This search looked for the biaxial strain in the (010) plane that gave BaSrTi2O6 (Amm2) an in-plane stress of 2.49 GPa, within 0.30 GPa. The in-plane stress was calculated with CHGNet 0.3.0+D3(BJ), using the chgnet package. For this question, the available settings were -1, -0.5, +0.5 and +1 %, and each run used one of these values.

At -0.5 %, the first calculation gave -1.35 GPa. At this point the value was too low. From physics, more stretching needs more tensile stress. Following this, +0.5 % was run next and gave 1.40 GPa. The last two runs, joined by a straight line, pointed to about +0.90 %. Since the nearest available setting was +1 %, the run was made there. It gave 2.65 GPa. Since this lay within the tolerance, no further runs were needed, and three runs had been made in total.

The runs were recorded in the table below in the same order as they were made.

| strain (%) | in-plane stress (GPa) |
|---|---|
| -0.5 | -1.35 |
| 0.5 | 1.40 |
| 1 | 2.65 |